We searched 15 crystals of three elements for one with a minimum direct gap of 1.833 eV, within 0.090 eV, calculating the minimum direct gap of each candidate in turn with r2SCAN in GPAW 26.7.0. Structural relaxation had been carried out earlier with PBEsol, and the relaxed structures were used as given. The table below gives the mean atomic mass of every candidate, which was known beforehand.

```
candidate         structure  mean atomic mass (u)
Ga3In2As5                C2                    81
PbZrO3     cubic perovskite                    69
MgPb2S3               P-3m1                    89
LiPN2                 I-42d                    16
Pb3SeS2               P-3m1                   127
NaAlSi         half-Heusler                    26
MgPbS2                 R-3m                    74
Zn2SeS                  R3m                    60
Al2GaSb3                 Cc                    81
YGaN2                    Cm                    47
ZrGeO4                 Cmmm                    38
RbInS2                I-42d                    66
Cd4HgSe5                I-4                   105
Sr4SeS3               Pm-3m                    66
ZrHfSe4               P-4m2                    98
```

We used a trend seen in earlier results for crystals of three elements: a higher mean atomic mass mostly went with a smaller minimum direct gap.

1. The search began with Sr4SeS3. Its minimum direct gap was calculated as 2.806 eV.
2. That was too high, so a crystal with a higher mean atomic mass came next: MgPb2S3, whose mean atomic mass was 89 u. It gave 1.139 eV.
3. The result was below the target, and we moved to a lower mean atomic mass with MgPbS2 (74 u), which gave 1.846 eV.

With this result close enough to 1.833 eV, the search among the crystals was complete.